To determine the strain along [010] under uniaxial stress that gives SrSnO3 (Imma) a minimum direct gap of 3.82 eV (within 0.01 eV), I performed calculations with GLLB-SC in GPAW 26.7.0. The atomic positions and cell shapes are those obtained by an earlier relaxation with HSE06. The available data are limited to the settings 0, +1.2, +2.4 and +3.6 %.

A first calculation at 0 % yields 4.07 eV. I began at one end of the range of settings, and the result there was too high. All remaining candidates lie on the opposite side, so the second run uses +1.2 %. It gives 3.98 eV. Drawing a straight line through the two most recent points, I expect the target at about +3.3 %. The nearest setting I can use is +3.6 %, giving 3.82 eV. With this result inside the tolerance, no further runs are needed. The search took three runs.